Calculations with vdW-DF in VASP are performed on one candidate at a time to find which of 11 crystals of two elements has a volume per atom of 31.65 Å³, within 0.70 Å³. The table below lists the known mean atomic mass of each candidate.

| candidate | mean atomic mass (u) |
|---|---|
| NaI (rock salt) | 74.95 |
| BeTe (zinc blende) | 68.31 |
| PbTe (rock salt) | 167.40 |
| InPd (CsCl type) | 110.62 |
| ZnS (wurtzite) | 48.72 |
| SnS2 (CdI2 type) | 60.94 |
| TiCo3 (Cu3Au type) | 56.17 |
| PbSe (rock salt) | 143.09 |
| PbS (rock salt) | 119.63 |
| Li2Se (antifluorite) | 30.95 |
| FeI2 (CdI2 type) | 103.21 |

For crystals of two elements, it is known from earlier results that the volume per atom is mostly larger where the mean atomic mass is higher. This relation served as a guide in the search. The first candidate is InPd, for which a volume per atom of 19.16 Å³ is obtained. This result is too low, so a crystal with a higher mean atomic mass is taken next: PbSe, with a mean atomic mass of 143.09 u. It gives 31.71 Å³. This crystal is therefore the one that was sought, and the search was concluded after two runs.